This search looked for a crystal among 9 crystals of four elements with a longitudinal speed of sound of 3.07 km/s, within 0.20 km/s. The longitudinal speed of sound was computed one candidate at a time, with r2SCAN in the unnamed code. Earlier calculations had given the mean nearest-neighbour distance for each candidate, as shown in the following table.

| candidate | structure | mean nearest-neighbour distance (Å) |
|---|---|---|
| Al5RhWMo | P4/mmm | 2.70 |
| TaMo2C2N | P-3m1 | 2.17 |
| MgGa2TeSe3 | P1 | 2.48 |
| MgGa2Te3Se | P1 | 2.55 |
| Nb4Al2CN | P-3m1 | 2.35 |
| HfTi2CN2 | P-3m1 | 2.17 |
| Th2BrN2Cl | P4mm | 2.66 |
| BaSrBiCl | P4/mmm | 3.36 |
| ZrTi3Ni4Ge4 | P-43m | 2.44 |

The choice was guided by earlier results for crystals of four elements, in which a larger mean nearest-neighbour distance was mostly found together with a lower longitudinal speed of sound.

For the first candidate, MgGa2TeSe3, the longitudinal speed of sound was 3.68 km/s.

The value was too high. The next candidate therefore had a larger mean nearest-neighbour distance: Th2BrN2Cl, with 2.66 Å, which gave 3.78 km/s.

For Th2BrN2Cl, the result went the wrong way, against the rule of thumb. The mean nearest-neighbour distance was therefore not the whole story, and the search continued. Since the result was above the target, I moved to a larger mean nearest-neighbour distance and took Al5RhWMo (2.70 Å). This gave 6.08 km/s.

Against the rule of thumb, Al5RhWMo took the result further from the target. The mean nearest-neighbour distance was clearly not the only thing that counted, and the search went on. Because the result was too high, the search turned to a larger mean nearest-neighbour distance. BaSrBiCl, with a mean nearest-neighbour distance of 3.36 Å, gave 3.20 km/s.

This matched the target of 3.07 km/s, and the search was stopped.